The maximum zone-centre phonon frequency without LO shift across crystals of space group Cm and how to hit a target

Using SevenNet with SevenNet-l3i5, we calculate the maximum zone-centre phonon frequency without LO shift of 12 crystals of space group Cm one at a time until one comes within 20.00 cm⁻¹ of 655.73 cm⁻¹.

The table below summarizes what earlier calculations give for the mean nearest-neighbour distance of each candidate.

```
candidate,mean nearest-neighbour distance (Å)
Al5CuPt,2.5933
NaLiY2Se4,2.8108
Zn4CdCuO6,2.0099
Ga2SiGeO7,1.7282
NaLiY2S4,2.6859
Rb6AlTlO6,2.3061
MnCdTeSe,2.6444
Cr3WMo2N6,2.0576
RuTeS,2.4565
Ga2In3Sb3As2,2.6502
NaLiY2Te4,3.0108
In5SbAs4,2.6992
```

For crystals of space group Cm, a larger mean nearest-neighbour distance has mostly gone along with a lower maximum zone-centre phonon frequency without LO shift in earlier results. That trend guides which candidate to try.

First up is NaLiY2Se4, which gives 241.77 cm⁻¹. That is too low, so we turn to a crystal with a smaller mean nearest-neighbour distance: Rb6AlTlO6, whose mean nearest-neighbour distance is 2.3061 Å. It gives 648.02 cm⁻¹. So this crystal is the one sought, found in two runs.